## Target volume per atom of GePb5O8 (P-1): determination of the biaxial strain in the (001) plane

The biaxial strain in the (001) plane is sought at which GePb5O8 (P-1) has a volume per atom of 16.11 Å³ within 0.03 Å³. Each run is an r2SCAN+rVV10 calculation in VASP 6.6.1. The accessible settings are limited to -2, -1, 0, +1 and +2 %.

The search begins at +2 %, giving 16.19 Å³.

With the value too high and given that stretching a crystal usually gives it more volume, the next run uses +1 %. It gives 16.06 Å³.

The search ends without a match. Settings +1 % and +2 % are neighbours whose results bracket 16.11 Å³, yet both fall outside the tolerance. Closest is +1 %, at 16.06 Å³, and a straight line between the two results meets the target near +1.4 %.